### Selecting a crystal with a prescribed density of states near the Fermi level from crystals that contain niobium

This section searches 10 crystals that contain niobium for a density of states near the Fermi level of 0.15 states/eV per atom, with a tolerance of 0.01 states/eV per atom. Each candidate is calculated in turn with PBE using VASP 6.6.1. The following table reports the mean nearest-neighbour distance of each candidate from earlier calculations.

| candidate | structure | mean nearest-neighbour distance (Å) |
|---|---|---|
| Nb4CN3 | Cmmm | 2.189 |
| TaNbP2 | Pmmn | 2.523 |
| TiNbVN3 | P3m1 | 2.134 |
| TiNbAl2Ni4 | P4/mmm | 2.569 |
| NbCr2CN2 | P3m1 | 2.074 |
| Ti2NbCN2 | P3m1 | 2.144 |
| NbWMo2 | Pm | 2.745 |
| NbWMo | Fmm2 | 2.740 |
| Nb2VN3 | Cm | 2.150 |
| Nb2AsP | P-6m2 | 2.568 |

Earlier results for crystals that contain niobium show that those with a larger mean nearest-neighbour distance mostly have a higher density of states near the Fermi level. This guides the choice of candidates.

The first candidate is Nb2AsP, with a density of states near the Fermi level of 0.42 states/eV per atom.

Because the result is too high, Nb2VN3 is calculated next. Its mean nearest-neighbour distance of 2.150 Å is smaller, and it yields 0.15 states/eV per atom.

With this result the search for a crystal matching 0.15 states/eV per atom is complete.